# Matching a target elastic constant C44 within crystals of space group P-62m

Among 13 crystals of space group P-62m, we look for one with an elastic constant C44 of 138.2 GPa within 4.0 GPa, calculating candidates one at a time with PBEsol in the unnamed plane-wave code. From earlier calculations, the candidates have the following volumes per atom.

| candidate | volume per atom (Å³) |
|---|---|
| Ti3In3Ir2 | 17.296 |
| YMgAg | 22.607 |
| YAgGe | 19.943 |
| TiNiSi | 12.868 |
| CaLiP | 18.828 |
| ThRb2F6 | 17.105 |
| TiPdSi | 14.499 |
| Ca6SeS5 | 23.163 |
| ZrHfSn | 21.965 |
| BaLiP | 24.822 |
| YAgSn | 22.715 |
| HfAgSn | 20.097 |
| SrLiP | 21.707 |

For crystals of space group P-62m, earlier results indicate that the elastic constant C44 is mostly lower where the volume per atom is larger. This guides the choice. For the first candidate, Ca6SeS5, the elastic constant C44 is 37.1 GPa. The value falls short of the target, so TiNiSi, with a smaller volume per atom of 12.868 Å³, comes next and gives 138.2 GPa. This crystal matches the target of 138.2 GPa within tolerance and is the one sought, found after two runs.